We search 13 crystals that contain nitrogen for an effective electron mass of 0.362 mₑ, allowing a tolerance of 0.010 mₑ. Each candidate is treated individually with VASP 6.6.1 at the PBEsol level. Previously calculated values of the minimum direct gap are available for all candidates and are reported in the table that follows.

| candidate | structure | minimum direct gap (eV) |
|---|---|---|
| Y3AlGa2N6 | Cm | 1.91 |
| La2In2N3F3 | Pm | 1.41 |
| YGaN2 | Pmc2_1 | 1.30 |
| ScAlGa2N4 | Cmmm | 0.49 |
| Al2GaP2N | Imm2 | 0.77 |
| CuCNO | R3m | 2.04 |
| Sc2AlIn2N5 | Cm | 1.86 |
| SiGeSnN4 | I2_12_12_1 | 1.71 |
| Sr2NCl | R-3m | 1.77 |
| In2BrN | R3m | 0.54 |
| YAl4GaN6 | Cm | 2.94 |
| YInN2 | P-4m2 | 1.44 |
| Si5PbN8 | R-3m | 1.04 |

The choice of the next candidate is informed by earlier results for crystals that contain nitrogen, in which the effective electron mass tends to be larger where the minimum direct gap is larger.

The first candidate is Al2GaP2N, with a calculated effective electron mass of 0.215 mₑ. With the result too low, La2In2N3F3 is selected for its larger minimum direct gap (1.41 eV). Its calculated value is 0.368 mₑ. Its result meets the target of 0.362 mₑ, so this is the crystal that was looked for.